The task: find one of 9 point defects in crystals that contain gallium whose change in volume per atom is 2.097 %, within 0.090 %. We calculate candidates one by one with GFN1-xTB in tblite. The table below shows the distance to the site's neighbours for each candidate, taken from earlier calculations.

```json
[
  {"candidate": "Ga5SbAs4", "crystal structure": "R3m", "defect": "Zn-doped, cell of 30 atoms", "mean distance to neighbours (Å)": 2.59},
  {"candidate": "Al3Ga4P7", "crystal structure": "R3m", "defect": "8.33% Si", "mean distance to neighbours (Å)": 2.29},
  {"candidate": "Al4Ga2AsP5", "crystal structure": "Cm", "defect": "Sn-doped, cell of 36 atoms", "mean distance to neighbours (Å)": 2.64},
  {"candidate": "Al2Ga2InAs5", "crystal structure": "R3m", "defect": "Zn-doped, cell of 30 atoms", "mean distance to neighbours (Å)": 2.55},
  {"candidate": "AlGaAsP", "crystal structure": "I2_12_12_1", "defect": "Te-doped, cell of 32 atoms", "mean distance to neighbours (Å)": 2.69},
  {"candidate": "Ga4InAs5", "crystal structure": "I-4", "defect": "8.33% Be", "mean distance to neighbours (Å)": 2.30},
  {"candidate": "AlGa2In3P6", "crystal structure": "P3m1", "defect": "Si-doped, cell of 36 atoms", "mean distance to neighbours (Å)": 2.30},
  {"candidate": "AlGa2As2P", "crystal structure": "Cm", "defect": "25% Cd, −1% biaxial strain in the (001) plane", "mean distance to neighbours (Å)": 2.72},
  {"candidate": "GaIn3P4", "crystal structure": "R3m", "defect": "Pb-doped, cell of 32 atoms", "mean distance to neighbours (Å)": 2.62}
]
```

The choice follows a trend from earlier results for point defects in crystals that contain gallium: a larger distance to the site's neighbours mostly comes with a larger change in volume per atom. First we calculate Pb-doped GaIn3P4. We get 1.283 %. Below the target. Next comes AlGa2As2P with 25% Cd, with a larger distance to the site's neighbours of 2.72 Å. It gives 2.096 %. Target met: AlGa2As2P with 25% Cd yields 2.096 %. This takes two runs.